Which of 8 films that contain yttrium has an ionisation energy of 5.221 eV, within 0.060 eV? We calculate the ionisation energy with HSE06@PBE in GPAW 26.7.0, one candidate after another. The calculations start from crystal structures relaxed with LDA. For each candidate, the band gap is already known from earlier calculations:

```
candidate           crystal structure                   film  band gap (eV)
LaYO3(11-20)                    P-3m1                  7.5 Å          4.104
YAgSe2(11-20)                    P3m1                  6.2 Å          2.195
YAlO3(11-20)                     P3m1                  9.9 Å          4.388
Y3C2Br(11-20)                   P-3m1                  7.2 Å          1.095
Y2Ga5In3N10(11-20)                  –  8 Å, Y at the surface          2.300
YBiTeO2(100)                     I4mm                  7.8 Å          1.955
NaYAsBr(11-20)                    R3m                 12.4 Å          2.355
YClO(101)                      P4/nmm                 13.2 Å          5.734
```

Earlier results establish a rule that holds for films that contain yttrium: the band gap and the ionisation energy mostly rise together. This rule steers the search.

Our first calculation, for Y2Ga5In3N10(11-20), gives an ionisation energy of 4.416 eV. We continue with LaYO3(11-20), whose band gap is larger at 4.104 eV, because the last result is too low. This yields 5.191 eV. With this value within the tolerance, the search has found its crystal after two runs.